# Al4CO4 (Cmc2_1): the share of Al replaced by Ga for a given transverse speed of sound

Wanted is the share of Al replaced by Ga at which the transverse speed of sound of Al4CO4 (Cmc2_1) comes to 2.9 km/s, give or take 0.1 km/s. The answer comes from calculations with MACE-MPA-0 in MACE. Runs are possible only at 37.5, 50, 87.5 and 100 %.

The search begins at 87.5 %, which gives 3.1 km/s.

The result is too high, and one run cannot show the direction. So the next run is at 50 %, which gives 3.6 km/s.

The value moved away from the target, so the direction was wrong. A run on the other side, at 100 %, gives 2.9 km/s.

This is within the tolerance. The search ends.